At which biaxial strain in the (100) plane does the volume per atom of Ti2Fe4SnC (P4/mmm) reach 11.016 Å³, within 0.020 Å³? We answer this with LDA calculations in VASP 6.6.1. The choice is limited to -3.6, -2.4, -1.2 and 0 %, the only settings at which runs can be made.

Start with 0 %: the result is 11.152 Å³. The value is too high. Since stretching a crystal usually gives it more volume, the next setting to try is -1.2 %, which gives 11.019 Å³. The result is within the tolerance, so no more runs are needed. The search took two runs.